It was to be determined which of 17 films with (11-20) faces has a density of states near the Fermi level of 0.30 states/eV per atom within 0.06 states/eV per atom. Candidates were calculated one after the other using Quantum ESPRESSO at the PBEsol level. The mean nearest-neighbour distance of each candidate is known from earlier calculations and is listed below.

```
candidate	crystal structure	film	mean nearest-neighbour distance (Å)
TiTaSiC(11-20)	–	7 Å, C at the surface	2.184
MgReN2(11-20)	P6_3/mmc	5.8 Å	2.010
WN(11-20)	wurtzite	4.3 Å	1.951
ZrHf2CN(11-20)	R3m	6.5 Å	2.116
W3P2N(11-20)	–	10 Å, N at the surface	2.271
NbSi2C3(11-20)	P3m1	7.9 Å	1.872
Y(11-20)	hcp	7.2 Å	3.395
Nb4C3(11-20)	R-3m	4.7 Å	2.065
Ti4AlCdC2(11-20)	P-6m2	7.6 Å	2.228
Ni2Pd(11-20)	P-3m1	6.5 Å	2.405
HfMoCN(11-20)	P3m1	8.9 Å	2.103
TiNbN2(11-20)	P-6m2	7.3 Å	2.057
Si3C(11-20)	P3m1	5.1 Å	1.969
WSiC2(11-20)	R3m	7.7 Å	1.887
TaN(11-20)	WC type	10.2 Å	2.154
TaVN2(11-20)	P-6m2	8.5 Å	2.032
TiCrSb2(11-20)	P-3m1	6.1 Å	2.682
```

Among films with (11-20) faces, a larger mean nearest-neighbour distance has mostly been found together with a higher density of states near the Fermi level in earlier results. The choice of the next candidate is guided by this.

A first calculation for Ni2Pd(11-20) gave 1.77 states/eV per atom. A result above the target was obtained, so NbSi2C3(11-20) was selected, having a smaller mean nearest-neighbour distance of 1.872 Å. The calculation gave 0.25 states/eV per atom. This crystal meets the tolerance and is recorded as the result of the search, which required two runs.